Aim: find the strain along [1-100] under uniaxial stress at which ZrHfS4 (P-3m1) has a mean nearest-neighbour distance of 2.535 Å, within 0.001 Å. The runs use PBE+D3(BJ) in GPAW. Runs can only be done at -2.4, -1.6, -0.8 and 0 %. Nothing in between is available.

At -2.4 % the calculation returns 2.529 Å. Because stretching a crystal usually moves its atoms apart, and the current value is too low, -1.6 % is the setting to try next. It gives 2.535 Å. That is within the tolerance of the target, so the search stops here after two runs.